The question for SiO2 (rutile) is at which biaxial strain in the (001) plane its minimum optical phonon frequency reaches 225.85 cm⁻¹, within 1.00 cm⁻¹. We are answering it with non-SCC DFTB calculations in DFTB+. For now, the set of settings we can run is limited to 0, +0.8, +1.6 and +2.4 %.

The first run, at +2.4 %, gives 232.35 cm⁻¹. A value that is too high from the very end of the range narrows things down to one side. Our next run therefore used +0.8 %, and it returned 218.05 cm⁻¹. The linear estimate from the two most recent runs is about +1.67 %, so we went to the nearest available setting, +1.6 %. That gives 225.60 cm⁻¹. This is close enough to the target of 225.85 cm⁻¹, and we stop after three runs.